The question is which of the 15 crystals that contain oxygen reaches a minimum direct gap of 2.08 eV within 0.06 eV. Each candidate gets its own calculation with PBEsol in CP2K. The structures were relaxed with rev-vdW-DF2 before these calculations. Known beforehand is the mean atomic mass of every candidate:

```
candidate         mean atomic mass (u)
Sr2Pb2SO3 (Fmm2)                 83.71
Sn5O6 (P2_1/c)                   62.69
As2TeO2 (R3m)                    61.89
Pt3GeO4 (Cm)                     90.23
MgSn3O4 (P4mm)                   55.55
ZnSn3O4 (P4mm)                   60.69
CdSn3O4 (P4mm)                   66.57
WMo3O12 (Pm)                     41.48
Ge5O6 (P2_1/c)                   41.74
CdGeSn2O4 (Cm)                   60.81
GeSn3O4 (Cm)                     61.59
WMoO4 (P-6m2)                    57.30
GePb3O4 (Cm)                     94.78
Sb2TeO2 (R3m)                    80.62
ZnGeSn2O4 (Cm)                   54.93
```

Among crystals that contain oxygen, those with a higher mean atomic mass mostly have a smaller minimum direct gap. Earlier results show this. The search uses it. The first calculation, for Sr2Pb2SO3, gives 0.49 eV. The result is below the target, so a crystal with a lower mean atomic mass comes next. This is Ge5O6, with 41.74 u. Its result is 2.08 eV. Its value meets the target of 2.08 eV. This is the crystal that was looked for.